Here the search runs over 15 crystals of four elements, seeking a density of 6.7 g/cm³ within 0.1 g/cm³. We compute one candidate at a time, with rVV10 in the unnamed code.

The mean atomic mass is already known for every candidate and is listed below.

```
candidate	mean atomic mass (u)
GeSb2Te2Se2 (R3m)	104
Ga3In3Sb2N4 (P3m1)	71
ScGaBN3 (Amm2)	28
Al4B4AsN7 (Pm)	20
Mo3GeSnC3 (P3m1)	64
GaGe2SbSe5 (P3m1)	81
BaSnTeSe2 (R3m)	108
TiWMo2Te8 (Pmm2)	120
AgPbSBr (P4/nmm)	107
TiAl2GaAs4 (P-4m2)	59
BiSbTeSe2 (R3m)	123
YSnPBr (R3m)	80
TiMoSe2S2 (P3m1)	61
WMo3Se6S2 (Cm)	84
ZrTiSe2S2 (P2_1/m)	60
```

We choose with a rule drawn from earlier results for crystals of four elements: a higher mean atomic mass mostly means a higher density. We calculate ScGaBN3 first and obtain 4.0 g/cm³. To bring the value up, we pick GeSb2Te2Se2, whose mean atomic mass of 104 u is higher. This yields 5.8 g/cm³. The result lies below the target. We therefore move to BiSbTeSe2, with a higher mean atomic mass of 123 u, and obtain 6.6 g/cm³. This is the crystal we were looking for, and the search ends here.